This section determines, by EAM calculations in LAMMPS 22 Jul 2025, the biaxial strain in the (001) plane that brings the strain normal to the plane of NiCu5 (C2/m) to -0.725 % with a tolerance of 0.100 %. Only the settings -2, -1, +1 and +2 % are available for these runs.

The first run, at -1 %, gives 0.688 %.

It is known that a crystal that is stretched in a plane usually gets thinner across it. With the present value too high, the search therefore moves to +1 %, which returns -0.700 %. That lies within tolerance of the target of -0.725 %, and the search stops after two runs.